**Adjusting biaxial strain in the (010) plane to reach a target density in ZrTiO4 (P2/c)**

For ZrTiO4 (P2/c), the biaxial strain in the (010) plane is varied until the density comes to 5.430 g/cm³ within 0.007 g/cm³, with each run calculated by PBEsol in Quantum ESPRESSO 7.5. For now, the runs are limited to the settings -3, -2, -1 and 0 %.

At 0 %, the first result is 5.380 g/cm³.

Our value at this stage is too low, and stretching a crystal usually lowers its density. The next setting is therefore -1 %, with a result of 5.429 g/cm³.

That is close enough to 5.430 g/cm³, and the search stops after two runs.